Picking a crystal by transverse speed of sound from among crystals that contain antimony

Let's find a crystal among 9 crystals that contain antimony whose transverse speed of sound is 2.48 km/s, within 0.03 km/s. We run UPET 0.3.1 with PET-MAD-S 1.6 on one candidate at a time. Here is the volume per atom for each candidate, known from earlier calculations:

| candidate | structure | volume per atom (Å³) |
|---|---|---|
| Al2Ga2SbAs3 | Pmm2 | 24.4 |
| AlGa3Sb2P2 | P3m1 | 24.5 |
| Al3GaSb3As | Pm | 27.7 |
| CdSiSb2 | P3m1 | 31.1 |
| Ga4SbAsP2 | Pmm2 | 22.9 |
| Ga3In2Sb5 | R3m | 31.4 |
| Ca2AgSb | Heusler | 26.8 |
| ZnSiSb2 | I-42d | 27.5 |
| AlIn2SbP2 | Imm2 | 26.7 |

To choose the next candidate, we lean on earlier results for crystals that contain antimony, which show that those with a larger volume per atom mostly have a lower transverse speed of sound.

First up is Ca2AgSb, with a transverse speed of sound of 2.15 km/s. With the value below the target, AlGa3Sb2P2 is tried next for its smaller volume per atom of 24.5 Å³. The result is 2.83 km/s. From the last two results, a straight line says we need a volume per atom of roughly 25.7 Å³. Among the remaining crystals, AlIn2SbP2 is nearest with 26.7 Å³. Its result is 2.50 km/s. This is the crystal we were looking for, so the search ends here.